Question: at what pressure is the band gap of SnC (zinc blende) equal to 1.119 eV, within 0.020 eV? Method: PBE calculations with ABINIT. Keep in mind that runs can be done at 0, 4, 8 and 12 GPa and nowhere in between.

A first run at 0 GPa gives 0.646 eV. The first result, taken at an end of the range, was too low. That leaves settings on one side only, so we go on with 4 GPa, which yields 0.827 eV. A linear estimate from the last two runs points to about 10.5 GPa, so we run at 12 GPa, the closest setting, and get 1.118 eV. The result is within the tolerance, so no more runs are needed. The search took three runs.